We want the pressure at which CaTi2PbO6 (P4/mmm) has a lattice parameter a of 3.865 Å, to within 0.002 Å. To find it we run PBEsol in Quantum ESPRESSO 7.5 at several settings. Runs are possible only at 0, 2, 4 and 8 GPa.

A first calculation at 0 GPa yields 3.880 Å.

Our last value was too high, and since pressure usually shortens the lattice parameters, we know where to look next. The run at 2 GPa gives 3.866 Å.

That meets the target of 3.865 Å within the tolerance, so no further runs are needed.